# CaS (rock salt): share of Ca replaced by Mg required for a given Young's modulus

Target: a Young's modulus of 108 GPa within 2 GPa for CaS (rock salt). Variable: share of Ca replaced by Mg. Calculations: PET-OMAD-S, UPET 0.3.1. Restriction: the setting is limited to 0, 25, 50, 75 and 100 %.

Starting at 25 %: 103 GPa. Since the value is too low and one run cannot show the direction, the next run is at 0 %. It gives 99 GPa. The last two runs, joined by a straight line, put the target near 56 %. Run at 50 %, the closest available: 109 GPa. The target is 108 GPa, and this result is within the tolerance. Total: three runs.